We look for the share of Ge replaced by Si that brings the lattice parameter c of Ge3Sn (P3m1) to 6.81 Å, allowing a tolerance of 0.02 Å. The calculations use r2SCAN in VASP. Since calculations could be done at 0, 11.1, 55.6, 88.9 and 100 % only, the question must be answered among these values.

A first calculation at 88.9 % yields 6.71 Å. We are below the target, but one result is not enough to fix the direction. A run at 55.6 % gives 6.77 Å. The last step went the right way but not far enough, so we move on to 0 %. It gives 6.88 Å. The results at 0 % and 55.6 % bracket the target. A run at 11.1 %, between them, yields 6.86 Å. The results for the adjacent settings 11.1 % and 55.6 % straddle 6.81 Å, and neither is close enough. Of the two, 55.6 % is nearer, giving 6.77 Å. Drawing a straight line between the two results, one would expect to reach the target at about 36 %.